Which of these 13 crystals of space group P31m that contain nitrogen reaches a bulk modulus of 136.50 GPa, within 3.00 GPa? We find out by running PBEsol in the unnamed code on one candidate after another.

We start from known values. Earlier calculations give the following formation energies:

| candidate | formation energy (eV/atom) |
|---|---|
| Ga6PN5 | -0.4531 |
| B6PN5 | -0.8682 |
| ScIn5N6 | -0.2814 |
| AlGa3In2N6 | -0.5016 |
| Ga6AsN5 | -0.3993 |
| Sc3Al3In5BN12 | -0.7548 |
| Al6PN5 | -1.2080 |
| Al5GaN6 | -1.3229 |
| Zr2TiZn3N6 | -0.9795 |
| Sc6AsN5 | -1.6256 |
| Al6AsN5 | -1.1467 |
| In6PN5 | 0.0216 |
| Ga6P5N | -0.3702 |

Earlier results for crystals of space group P31m that contain nitrogen show that those with a higher formation energy mostly have a lower bulk modulus. We use this to guide the choice.

1. We begin with B6PN5, which gives 319.37 GPa.
2. Too high, so we move to a higher formation energy and try In6PN5 (0.0216 eV/atom), which gives 118.75 GPa.
3. Too low, so we move to a lower formation energy and try ScIn5N6 (-0.2814 eV/atom), which gives 137.87 GPa.

Close enough to 136.50 GPa. This crystal is the one we were after.